**Crystals of three elements: search for a set transverse speed of sound**

Among 14 crystals of three elements, a crystal with a transverse speed of sound of 4.91 km/s, within 0.10 km/s, was sought. Candidates were calculated one after another with GFN1-xTB in tblite. The table below gave the known mean atomic mass of each candidate.

```
candidate,structure,mean atomic mass (u)
Ag4Br3Cl,Pm-3m,88.33
TiVC2,Fd-3m,30.71
Al4GaAs5,Imm2,55.23
Ga3InO6,R3,42.00
Ge5Sn4Pb,R3m,104.52
In3As2P,Pmm2,87.55
InB3N4,P-43m,25.41
Ga5As4P,I-4m2,67.93
Ga5InP6,Cm,54.11
Al8AsP7,P3m1,31.72
Co3IrSi4,R3,60.17
TaSi4C5,Cm,35.33
Si3PbC4,Cm,42.44
GaAlP2,Pmn2_1,39.66
```

Earlier results for crystals of three elements had shown that those with a higher mean atomic mass mostly had a lower transverse speed of sound. This guided the choice of candidates. The first candidate, GaAlP2, gave a transverse speed of sound of 3.48 km/s. This was too low, so a crystal with a lower mean atomic mass came next: InB3N4, with 25.41 u. It gave 4.90 km/s. The result matched the target of 4.91 km/s within the tolerance, so this crystal was the one sought.